Adjusting the strain along [001] under uniaxial stress to set the transverse strain of NiRuSi2 (P2_1)

This section asks which strain along [001] under uniaxial stress gives NiRuSi2 (P2_1) a transverse strain of -0.28 %, within 0.05 %. Each run is a PBEsol calculation in VASP 6.6.1. Runs can be carried out at -1.6, -0.8, +0.8 and +1.6 % but not in between or beyond these settings.

At +1.6 %, the starting point, the result is -0.49 %. So far the value is too low. Since a crystal that is stretched in one direction usually shrinks across it, the next run moves to the side that this points to, with +0.8 %, and gives -0.25 %. This meets the tolerance, and the search ends here, having taken two runs in total. Between the runs, an interpolation suggests that -0.28 % is reached exactly at about +0.900 %.